This section traces a search for the biaxial strain in the (100) plane at which the strain normal to the plane of Al2NiCu (P4/mmm) equals 1.114 %, within 0.200 %, based on PBE calculations performed in SIESTA. Calculations are available only at the following settings: -1, -0.5, +0.5 and +1 %.

At -1 %, the initial run returns 1.663 %. The current value is too high, and the physics offers a clear guide here: a crystal that is stretched in a plane usually gets thinner across it. Following this, the search turns to +0.5 %, where the value is -0.438 %.

A linear estimate from the last two results places the target near -0.61 %. We therefore run at -0.5 %, the closest available setting, and obtain 0.781 %. The search ends without a suitable setting. The target, 1.114 %, falls between the results for -1 % and -0.5 %, two adjacent settings, and neither lies within the tolerance. The nearer result is that of -0.5 %, at 0.781 %. Interpolating linearly between them suggests the target would be reached near -0.69 %.